Using PBEsol in VASP, we looked for the share of O replaced by S at which the electronic permittivity of BaO (rock salt) comes to 4.288, allowing a deviation of 0.040. Calculations are available only at 0, 25, 50, 75 and 100 %, so the answer is limited to these settings.

Starting at 75 %, we obtain 4.973. Since the value is too high and one run cannot tell which way to go, we checked 50 % as well and found 4.865. The change was in the right direction but too small, and the next run, at 25 %, goes further. It gives 4.656. The last step helped but did not go far enough, so 0 %, further along, came next and gave 4.283. The result falls within the tolerance, so no further runs are needed. In total the search took four runs.